Searching films that contain cobalt for a target density of states near the Fermi level

Which of 15 films that contain cobalt has a density of states near the Fermi level of 1.304 states/eV per atom, within 0.030 states/eV per atom? The density of states near the Fermi level is calculated with PBE in VASP 6.6.1 for one candidate at a time. Earlier calculations give the mean nearest-neighbour distance of each candidate, listed in the following table.

```
candidate,crystal structure,film,mean nearest-neighbour distance (Å)
VCoSi(100),Pnma,8.9 Å,2.332
CoPdSi2(010),P2_1/m,4.9 Å,2.269
Al2CoRh(110),P4/mmm,6.2 Å,2.487
Ta3Co2Mo(110),Fmm2,4.3 Å,2.494
FeCo2Pd(110),P4mm,7.5 Å,2.438
Al3CoNi2(010),Cmmm,12.3 Å,2.460
CoRh3Si4(010),–,"9 Å, Co at the surface",2.330
Co3NiCu(010),Imm2,5.3 Å,2.432
CoNiCuSn(010),P2_1/m,8.6 Å,2.518
FeCo(010),Cmmm,10.1 Å,2.420
CoNi2IrSi4(010),–,"12 Å, Co at the surface",2.300
CoReP(010),Pnma,7.6 Å,2.251
CoNi2Si6(11-20),P-3m1,3.8 Å,2.303
TiCoAuMo(110),P4mm,6.7 Å,2.545
Co2NiSiGe(11-20),P-6m2,5.7 Å,2.338
```

The choice of candidates is guided by earlier results for films that contain cobalt, in which a larger mean nearest-neighbour distance mostly coincides with a higher density of states near the Fermi level. Starting with VCoSi(100), the density of states near the Fermi level is found to be 0.852 states/eV per atom. The result lies below the target. The search therefore moves to Al3CoNi2(010), whose mean nearest-neighbour distance is larger at 2.460 Å, and obtains 0.574 states/eV per atom. With Al3CoNi2(010), the result moved away from the target. The mean nearest-neighbour distance is therefore not all that counts, and further candidates are needed. Because the result is too low, TiCoAuMo(110) is calculated next. Its mean nearest-neighbour distance of 2.545 Å is larger, and it yields 1.310 states/eV per atom. The crystal therefore meets the requirement, and no further candidate is examined.